### Which of the crystals that contain germanium reaches a given transverse speed of sound

Among 15 crystals that contain germanium, the search looks for one with a transverse speed of sound of 0.98 km/s (within 0.09 km/s). Each candidate is calculated separately with PET-OMAD-S in UPET. For every candidate, the mean atomic mass is already known. It is given in the following table.

| candidate | structure | mean atomic mass (u) |
|---|---|---|
| SiGe7 | P3m1 | 67 |
| Pd2SiGe | P2_1/c | 78 |
| SiGe11 | P3m1 | 69 |
| ZrSiGe4Sn2 | Cm | 81 |
| Hf3WSi5Ge3 | P2 | 90 |
| MgSiGe | R3m | 42 |
| Si14GeSn | P-42m | 37 |
| Hf2SiGeO8 | Pmmm | 49 |
| Cd2SiGeAs2P2 | C2 | 67 |
| PtGe2 | fluorite | 113 |
| GePbSe2 | P4/mmm | 109 |
| Zr3Ge3N8 | R-3m | 43 |
| Ba3Ge2 | P4_32_12 | 111 |
| SrGaGeH | P3m1 | 58 |
| SiGe9Sn2 | Cm | 77 |

Within crystals that contain germanium, previous results show an opposite trend between the two properties: as the mean atomic mass increases, the transverse speed of sound mostly decreases. The next candidate is chosen with this in mind.

GePbSe2 is calculated first, with a result of 1.89 km/s.

Too high, so the next choice is PtGe2, whose mean atomic mass is higher (113 u). The result is 0.98 km/s.

This is the crystal that was looked for, found after two runs.